# Finding the share of In replaced by Ga that gives InP (zinc blende) the right band gap

The aim here is to find the share of In replaced by Ga at which the band gap of InP (zinc blende) reaches 0.86 eV, within 0.05 eV. Calculations with LDA in CP2K 2026.2 provide the answer. Because runs can only be performed at 0, 25, 50, 75 and 100 %, the question comes down to choosing among these settings.

At 0 %, the opening run comes out at 0.51 eV. The search began at the edge of the range, where the result turned out too low. That narrowed the options to settings on one side only, and the following run, with 25 %, gives 0.71 eV. A linear estimate from the last two runs points to roughly 44 %, so the next run uses the nearest available setting, 50 %, and yields 0.85 eV. The result sits close enough to the target to count as a hit, and the search finishes after three runs.